The question is which of 10 crystals of space group R3 that contain oxygen has a minimum direct gap of 4.048 eV, within 0.100 eV. The minimum direct gap is calculated for one candidate at a time with PBE in FLEUR MaX-R8.1. The following table lists the candidates with their previously known mean atomic mass.

| candidate | mean atomic mass (u) |
|---|---|
| ScAl2GaO6 | 26.46 |
| LaYAlGaO6 | 42.05 |
| Na2TaNbO6 | 41.58 |
| YGa2BiO6 | 53.33 |
| ZnHgSn2O6 | 59.94 |
| LuGa2InO6 | 52.52 |
| Mg2HfGeO6 | 39.57 |
| YScAlInO6 | 37.17 |
| ZnCdGe2O6 | 41.90 |
| AlIn3O6 | 46.74 |

Earlier results for crystals of space group R3 that contain oxygen show that those with a higher mean atomic mass mostly have a smaller minimum direct gap. This guides the choice of candidates.

1. The first crystal taken up is ZnCdGe2O6, and its minimum direct gap is found to be 1.835 eV.
2. This is below the target, so a crystal with a lower mean atomic mass is taken next. The choice is ScAl2GaO6, whose mean atomic mass is 26.46 u, and it gives 4.212 eV.
3. This is above the target, so a crystal with a higher mean atomic mass is taken next. The choice is YScAlInO6, whose mean atomic mass is 37.17 u, and it gives 3.876 eV.

After three runs, the search ends without a crystal at the target of 4.048 eV. The results obtained and the search rule place the expected mean atomic mass between 26.46 u and 37.17 u, but no candidate that remains untested lies in that range. The nearest value was recorded for ScAl2GaO6, at 4.212 eV.